We search 9 crystals of space group Pmm2 that contain phosphorus for one with a mean nearest-neighbour distance of 2.55 Å, give or take 0.02 Å, running r2SCAN in VASP for one candidate at a time.

The table below gives the mean atomic mass, known in advance, for each candidate.

| candidate | mean atomic mass (u) |
|---|---|
| AlTlAsP | 84 |
| In4AsP3 | 78 |
| In4SbP2N | 82 |
| AlGaPN | 35 |
| Al4SbAsP2 | 46 |
| AlGa3SbP3 | 56 |
| AlAsPN | 37 |
| TaNb3P4 | 73 |
| B4BiAsP2 | 49 |

For crystals of space group Pmm2 that contain phosphorus, earlier results link a higher mean atomic mass to a larger mean nearest-neighbour distance in most cases. That guides which candidate comes next. Starting candidate AlGaPN. Result: 2.07 Å. That is too low, so we move to a crystal with a higher mean atomic mass: In4AsP3, at 78 u. It gives 2.57 Å. The result meets the target of 2.55 Å, so this crystal is the answer.